Search over biaxial strain in the (11-20) plane for a target density of Sc3GaO6 (R3)

The task was to determine at which biaxial strain in the (11-20) plane Sc3GaO6 (R3) has a density of 4.57 g/cm³ to within 0.02 g/cm³. I answered it with r2SCAN runs in VASP 6.6.1. Calculations can be carried out at -3, -1.5, 0, +1.5 and +3 % and at no other setting.

I began with a run at +1.5 %, which gave 4.37 g/cm³. The last value was too low. Because stretching a crystal usually lowers its density, I chose -1.5 % for the next run, and it gave 4.52 g/cm³. From a straight line through the last two runs I expected the target near -2.5 %. The run at -3 %, the nearest setting, gave 4.60 g/cm³. I found no setting that gives 4.57 g/cm³ within the tolerance. The settings -3 % and -1.5 % are adjacent, and their results lie on either side of the target without reaching it. Of the two, -3 % comes closest with 4.60 g/cm³. Interpolating linearly, the target would be reached at about -2.4 %.